## Tuning the surface energy of LaB5C (P4mm) through the thickness of a film with (110) faces

At which thickness of a film with (110) faces does the surface energy of LaB5C (P4mm) reach 1.950 J/m², within 0.004 J/m²? We answer this with PBE calculations in VASP. Runs are only possible at the following settings: 5.9, 8.8, 11.8 and 14.7 Å.

At 5.9 Å, the starting point, the result is 2.035 J/m². With the first run already at an end of the range and its value too high, there was just one direction left to go. Moving that way to 11.8 Å gave 1.978 J/m². That moved toward the target without reaching it, so the next run goes further, to 14.7 Å, and gives 1.950 J/m². The result falls within the tolerance, which completes the search in three runs.